**Screening crystals that contain indium for a target formation energy**

I want to find which of the 12 crystals that contain indium reaches a formation energy of -1.10 eV/atom, within 0.05 eV/atom. To answer this I calculate one candidate at a time with PET-MAD-S 1.6+D3(BJ) in UPET.

Earlier calculations give the volume per atom for each candidate, as follows.

| candidate | volume per atom (Å³) |
|---|---|
| YSc2InN4 (Cmme) | 12.4 |
| Al5InAs6 (P3m1) | 23.5 |
| GaIn5P6 (P-4m2) | 24.4 |
| Al3GaIn2N6 (P31c) | 12.1 |
| Al3GaInAs5 (Pm) | 23.6 |
| Al2In2BAs5 (Cm) | 22.4 |
| Sc3InN4 (C2/m) | 11.5 |
| In2SeS (P2_1/m) | 25.1 |
| In4Te2SeS (P3m1) | 31.4 |
| GaInAs2 (P3m1) | 25.2 |
| AlIn2BN4 (I-4) | 11.0 |
| ScInN2 (Pna2_1) | 14.8 |

For crystals that contain indium, earlier results link a larger volume per atom to a higher formation energy in most cases. That guided which candidate I took. First run: Al2In2BAs5, giving -0.28 eV/atom. That is too high, so the next candidate should have a smaller volume per atom. I chose Sc3InN4, whose volume per atom is 11.5 Å³. It gives -1.72 eV/atom. The straight line through the last two results meets the target near a volume per atom of 16.2 Å³, so I ran ScInN2, whose volume per atom of 14.8 Å³ is the closest left. It gives -1.07 eV/atom. This crystal meets the criterion, so I stopped after three runs.